### Which strain along [100] under uniaxial stress gives LaAlAu3Si (P2/m) the wanted mean nearest-neighbour distance

Question: at which strain along [100] under uniaxial stress does the mean nearest-neighbour distance of LaAlAu3Si (P2/m) reach 2.783 Å, within 0.002 Å? Calculations with optB88-vdW in SIESTA answer it. Runs are available only at -4.5, -3, -1.5 and 0 %.

Run 1 at 0 % gives 2.798 Å. The value is too high, and stretching a crystal usually moves its atoms apart. So -3 % comes next. It gives 2.768 Å. The last two runs, joined by a straight line, point to about -1.5 %. The closest available setting is -1.5 %, which gives 2.783 Å. This meets the target of 2.783 Å. No further runs.